The target is a minimum direct gap of 1.244 eV, with a tolerance of 0.200 eV, and the candidates are 16 crystals of three elements. Their minimum direct gap is calculated one by one with HSE06@PBE in GPAW 26.7.0. Before these calculations, the structures were relaxed with a different method, PBEsol.

The mean atomic mass of every candidate is already known and is listed in the following table.

| candidate | mean atomic mass (u) |
|---|---|
| Pb5SeS4 (Immm) | 124 |
| YNbO4 (I-4m2) | 41 |
| Ge5SnN8 (I-4) | 42 |
| Sr3GeTe (P3m1) | 93 |
| MgZn3S4 (Pm) | 44 |
| ZnSiN2 (P3m1) | 30 |
| Cd4TeSe3 (P-43m) | 102 |
| SiGeO4 (P2_12_12) | 27 |
| LiYSe2 (R-3m) | 63 |
| HfPtSi (half-Heusler) | 134 |
| AuSbO2 (P3m1) | 88 |
| ZnAl2O4 (spinel) | 26 |
| HfPbO3 (I4/m) | 87 |
| HfSn3O8 (C2/m) | 55 |
| BaCaF4 (R-3m) | 42 |
| B3PN2 (Cm) | 15 |

Among crystals of three elements, earlier results show that those with a higher mean atomic mass mostly have a smaller minimum direct gap. This trend guided the choice of candidates.

For HfSn3O8, the first candidate, the minimum direct gap is 3.707 eV. The value exceeds the target, and the search therefore moves to a higher mean atomic mass. For Cd4TeSe3, with a mean atomic mass of 102 u, the result is 1.282 eV. This crystal therefore meets the target of 1.244 eV, and no further candidates need to be examined.